# Search over pressure for a target Debye temperature of BAs (zinc blende)

At which pressure does the Debye temperature of BAs (zinc blende) reach 691.59 K, within 2.00 K? PBEsol calculations in Quantum ESPRESSO are used to find out. The accessible settings are limited to 0, 3, 6, 9 and 12 GPa.

At 0 GPa, the first calculation yields 677.93 K.

Since the first run, at the extreme setting, came out too low, the search can only move in one direction. 3 GPa comes next and gives 686.67 K.

The last two runs, joined by a straight line, point to about 4.7 GPa. At 6 GPa, the nearest setting available, the result is 694.41 K.

The search ends without a match. The results at 3 GPa and 6 GPa, which are neighbours among the available settings, bracket 691.59 K, yet both fall outside the tolerance. 6 GPa comes closest, at 694.41 K. Linear interpolation puts the target near 4.9 GPa.